The question here is which biaxial strain in the (001) plane gives Cu3AsS4 (P-43m) a mean nearest-neighbour distance of 2.2757 Å, to within 0.0008 Å. Calculations with r2SCAN, run in the unnamed code, are used to answer it. We can perform runs at 0, +0.8, +1.6 and +2.4 %, but at no other settings.

At 0 %, the starting point, the calculation gives 2.2738 Å.
Because stretching a crystal usually moves its atoms apart, a result that is too low tells us which side to search next. The protocol takes +0.8 % and obtains 2.2778 Å.
Settings 0 % and +0.8 % are adjacent, and their results enclose the target of 2.2757 Å. Both miss it by more than the tolerance. The best available choice is 0 %, which gives 2.2738 Å. A straight line between the two points crosses the target near +0.38 %.